### Finding the biaxial strain in the (001) plane that gives NiSi (Pnma) a chosen density

Task: find the biaxial strain in the (001) plane that brings the density of NiSi (Pnma) to 6.063 g/cm³. The result may deviate by 0.010 g/cm³. We compute with PBEsol in VASP. The available settings are -2.4, -1.2, 0, +1.2 and +2.4 %. No others can be used.

The first run is at +1.2 %. It gives 6.034 g/cm³. The value so far is too low. We know that stretching a crystal usually lowers its density. The next setting is therefore 0 %. It gives 6.102 g/cm³. The settings 0 % and +1.2 % are neighbours. The target 6.063 g/cm³ lies between their results. Neither result is within the tolerance. The closest is +1.2 %, with 6.034 g/cm³. A straight line between the two results reaches the target at about +0.7 %.